Among 11 crystals of space group P6_3/mmc, one with a formation energy of −0.73 eV/atom within 0.08 eV/atom is sought. PBE calculations in the unnamed code, one candidate at a time.

Candidates and their known mean atomic mass:

| candidate | mean atomic mass (u) |
|---|---|
| La2Ge | 116.82 |
| Ba3BAsO3 | 68.21 |
| Li2AuP | 60.46 |
| TaPbS2 | 113.07 |
| Sr3BAsO3 | 49.57 |
| Ca3BAsO3 | 31.75 |
| CaIF | 61.99 |
| LiYTa | 92.27 |
| InCuSe2 | 84.08 |
| Nb2AlC | 56.20 |
| TiMo2N3 | 46.96 |

In earlier results for crystals of space group P6_3/mmc, mean atomic masses and formation energies mostly rise together: a higher mean atomic mass usually means a higher formation energy. This guides the choice.

Nb2AlC first. Its formation energy comes out as −0.58 eV/atom.

The value is above the target, so the next candidate has a lower mean atomic mass. This is TiMo2N3 (46.96 u), which gives −0.77 eV/atom.

Close enough to −0.73 eV/atom, so this is the crystal sought.